Matching a target work function among films that contain silicon

To find which of 12 films that contain silicon came to a work function of 4.30 eV, within 0.04 eV, candidates were calculated singly in the unnamed code with PBEsol. Earlier calculations had given the mean nearest-neighbour distance for each candidate, listed in the table below.

| candidate | crystal structure | film | mean nearest-neighbour distance (Å) |
|---|---|---|---|
| Al2Co3Si(001) | – | 12 Å, Si at the surface | 2.40 |
| VSi2(11-20) | P6_222 | 7.5 Å | 2.45 |
| NiPtSi(100) | I-4m2 | 3.9 Å | 2.35 |
| NiPdSi2(100) | Pmn2_1 | 11.9 Å | 2.30 |
| ZrReSi(10-10) | P-62m | 6.0 Å | 2.55 |
| TiTaSi4(110) | – | 8 Å, Si at the surface | 2.51 |
| Ti2Si3Ge(100) | C2 | 4.2 Å | 2.46 |
| NiPdSiGe(100) | Pmn2_1 | 5.2 Å | 2.31 |
| HfCoNiSi2(010) | C2/m | 5.5 Å | 2.30 |
| ZrTi2TaSi4(100) | – | 10 Å, Ta at the surface | 2.55 |
| Si2GeSnC2(100) | Imm2 | 7.8 Å | 2.01 |
| Si3Ge3Sn2C2(11-20) | R3m | 7.5 Å | 2.14 |

Among films that contain silicon, a larger mean nearest-neighbour distance had mostly gone with a smaller work function in earlier results. The choice was guided by this. The search began with Al2Co3Si(001), which gave 5.08 eV. To bring the value down, ZrReSi(10-10) was calculated next, its mean nearest-neighbour distance being 2.55 Å and thus larger. The result was 4.04 eV. The straight line through the last two points reached the target at a mean nearest-neighbour distance near 2.51 Å. The next candidate was therefore TiTaSi4(110), whose mean nearest-neighbour distance is 2.51 Å. It gave 4.29 eV. With this result the crystal sought was found, and no further candidates were calculated.